For GeSn3O8 (Cmmm), a mean nearest-neighbour distance of 1.9891 Å is targeted, with a tolerance of 0.0009 Å. The strain along [001] under uniaxial stress is varied, and each setting is calculated with PBE in GPAW. Runs could be carried out at -3, -2, -1 and 0 % and at no other setting.

The search begins at 0 %, which gives 1.9936 Å. The value obtained so far was too high. It is known that stretching a crystal usually moves its atoms apart. The next run therefore used -1 %, on the side this points to. It gave 1.9911 Å. The last two runs suggest, by a linear estimate, a setting of about -1.8 %. The closest available one is -2 %. It gives 1.9866 Å. No available setting gives a result within the tolerance. The target of 1.9891 Å is bracketed by the neighbouring settings -2 % and -1 %. Of these, -1 % comes closest, with 1.9911 Å. A straight line through the two results meets the target at roughly -1.4 %.